# Tuning the volume per atom of AgGaS2 (I-42d) by strain along [001] under uniaxial stress

We determine the strain along [001] under uniaxial stress for which the volume per atom of AgGaS2 (I-42d) comes to 21.331 Å³, within 0.006 Å³, by a sequence of calculations with WC in SIESTA. At settings other than -1.5, -0.75, 0, +0.75 and +1.5 %, no runs could be done.

The calculation at 0 % serves as a starting point and gives 21.266 Å³.

It is known that stretching a crystal usually gives it more volume. With the current value too low, the search therefore moves to +0.75 %, where the result is 21.295 Å³.

A straight line fitted through the two latest points meets the target near +1.68 %. The closest setting available, +1.5 %, yields 21.329 Å³.

This result is close enough to the target of 21.331 Å³, so the search stops here, after three runs in total.